Question: at which biaxial strain in the (100) plane does the density of Cd4Te3Se (Cm) reach 5.55 g/cm³, within 0.02 g/cm³? Calculations with r2SCAN in VASP answer it. The accessible settings are limited to -2.4, -1.2, 0, +1.2 and +2.4 %.

The first run, at 0 %, gives 5.63 g/cm³.

The result so far is too high. As stretching a crystal usually lowers its density, the search moves to +1.2 %, which yields 5.55 g/cm³.

That is within the tolerance. The search stops here, after two runs.